Which of 12 crystals that contain sulfur has a minimum direct gap of 3.942 eV, within 0.100 eV? The minimum direct gap is calculated for one candidate at a time with RPBE+D3 in GPAW. For all candidates the mean atomic mass is known in advance.

| candidate | mean atomic mass (u) |
|---|---|
| Bi2Te2S (R3m) | 141.04 |
| In2SeS (P-3m1) | 85.17 |
| GaInS2 (P6_3mc) | 62.17 |
| Ga2SeS (P-3m1) | 62.62 |
| Mg2SeS (P-4m2) | 39.91 |
| Cd2SeS (P-4m2) | 83.96 |
| Ga4TeSe2S (P3m1) | 74.56 |
| Sb2Te2S (R3m) | 106.16 |
| Zn2SeS (P-4m2) | 60.45 |
| ZnS (wurtzite) | 48.72 |
| MgS (rock salt) | 28.18 |
| Li3PS4 (I-42m) | 22.50 |

Among crystals that contain sulfur, those with a higher mean atomic mass mostly have a smaller minimum direct gap. Earlier results show this. The search uses it.

First comes Zn2SeS, with a minimum direct gap of 1.750 eV. This is below the target. A candidate with a lower mean atomic mass is needed, and MgS (28.18 u) is chosen. It gives 3.947 eV. Its value meets the target of 3.942 eV. This is the crystal that was looked for.